# A crystal with the target electron affinity among films with (010) faces

Which of 14 films with (010) faces has an electron affinity of 3.37 eV, within 0.06 eV? To answer this, I calculated the electron affinity of one candidate after another with PBE0@PBE in GPAW 26.7.0. The structures used here are those obtained from an earlier relaxation with PBEsol.

Earlier calculations provide the band gap for each candidate, as listed in the following table.

| candidate | crystal structure | film | band gap (eV) |
|---|---|---|---|
| LiGaS2(010) | Pna2_1 | 3.9 Å | 5.00 |
| Al2GaBSb2As2(010) | Cm | 10.0 Å | 1.91 |
| Na2CdSnSe4(010) | C2/m | 4.0 Å | 3.65 |
| GaIn2AsP2(010) | Imm2 | 8.2 Å | 2.36 |
| GaIn2As2P(010) | Cm | 6.2 Å | 1.70 |
| HfSnO4(010) | P2_1/m | 6.9 Å | 5.27 |
| Rb2K3Cl5(010) | C2/m | 8.0 Å | 6.17 |
| Sr2ZnWO6(010) | P2_1/c | 8.4 Å | 4.89 |
| Al4AsP3(010) | Cm | 7.8 Å | 2.67 |
| GaPN2O(010) | Cm | 8.8 Å | 5.09 |
| Al3GaP4(010) | Cm | 7.7 Å | 3.25 |
| AlInAsP(010) | Pm | 6.1 Å | 1.64 |
| Ga3InP4(010) | Cm | 7.8 Å | 2.60 |
| Si5Ge(010) | Imm2 | 5.8 Å, H-capped | 2.78 |

Among films with (010) faces, a larger band gap has mostly gone with a smaller electron affinity in earlier results, and I chose candidates accordingly. The electron affinity of Na2CdSnSe4(010), the first candidate, is 2.94 eV. To raise the result, I turned to Si5Ge(010), which has a smaller band gap of 2.78 eV. Its result is 2.64 eV. Contrary to expectation, Si5Ge(010) ends up further from the target, a reminder that the band gap is not all that counts. I continued from this point. Since the result falls short of the target, the next candidate has a smaller band gap. I took AlInAsP(010) (1.64 eV) and obtained 4.35 eV. From a linear estimate based on the last two results, the target corresponds to a band gap near 2.29 eV. The closest remaining candidate is GaIn2AsP2(010), with 2.36 eV. Its result is 3.39 eV. This crystal is therefore the one I was looking for.